**Setting the volume per atom of Si (diamond) through the choice of biaxial strain in the (111) plane**

For Si (diamond), which biaxial strain in the (111) plane brings the volume per atom to 20.04 Å³, within 0.08 Å³? Each trial is a revPBE calculation in Quantum ESPRESSO. The available settings are -1.5, 0, +1.5 and +3 %. There are no runs at any other setting.

First run, at 0 %: 20.54 Å³.

We know that stretching a crystal usually gives it more volume. With the current value too high, that points to -1.5 %, and the run there gives 20.05 Å³. Inside the tolerance. The search finishes after two runs.